Finding the pressure that gives YScGa2N4 (Cm) a chosen lattice parameter c

The task is to find the pressure at which the lattice parameter c of YScGa2N4 (Cm) reaches 5.68 Å, within 0.01 Å. We answer this with PBE calculations in the unnamed plane-wave code. Calculations are available only at the following settings: 0, 3, 6 and 9 GPa.

Our first setting is 0 GPa. The result is 5.75 Å. The current value is too high. Since pressure usually shortens the lattice parameters, the next setting has to lie on the side that corrects this, which is 3 GPa. It gives 5.68 Å. The result is within the tolerance, which ends the search.